**The pressure at which HfTiIr2Si4 (Pm) attains a prescribed change in volume per atom**

The change in volume per atom of HfTiIr2Si4 (Pm) is to be brought to -2.49 %, within 0.10 %, by choosing the pressure. Calculations use r2SCAN in the unnamed plane-wave code. Only the settings 1.5, 3, 4.5 and 6 GPa are available for calculation.

Starting at 6 GPa, the result is -3.19 %. At the starting setting, which lies at one end of the range, the value came out too low. All remaining candidates lie on one side of this setting. Of these, 4.5 GPa was run next. Its result is -2.45 %. This result matches the target of -2.49 % within the tolerance. The search ends here, after two runs. Interpolating between the runs, the exact target of -2.49 % lies at about 4.58 GPa.